Ba2TiSnO6 (P4/mmm), density. Want 6.86 g/cm³, within 0.01 g/cm³. Will scan biaxial strain in the (100) plane. PBEsol calculations in VASP. We can compute at -2.4, -1.6, -0.8 and 0 % and at no other settings.

Run 1, at 0 %, gives 6.65 g/cm³. So far the value is too low. We know that stretching a crystal usually lowers its density. That points to -1.6 %, which gives 6.79 g/cm³. A line through the last two points hits the target near -2.40 %. Closest option is -2.4 %. Got 6.86 g/cm³. Close enough to 6.86 g/cm³. Search done after three runs.

Here are the runs in the order they were done.

| strain (%) | density (g/cm³) |
|---|---|
| 0 | 6.65 |
| -1.6 | 6.79 |
| -2.4 | 6.86 |